At what biaxial strain in the (0001) plane does Ge (P6_3/mmc) reach a volume per atom of 23.181 Å³, to within 0.040 Å³? I run Tersoff calculations in LAMMPS to answer that. The available runs cover -0.75, 0, +0.75 and +1.5 %, with nothing in between.

Starting at -0.75 %, I get a value of 22.354 Å³. At this point the result is too low, and stretching a crystal usually gives it more volume. That points to 0 %, and the run there gives 22.626 Å³. From the last two runs, a linear estimate gives about +1.53 %. The nearest available setting is +1.5 %, and there I get 23.185 Å³. This meets the target 23.181 Å³ within the tolerance, so no further runs are needed.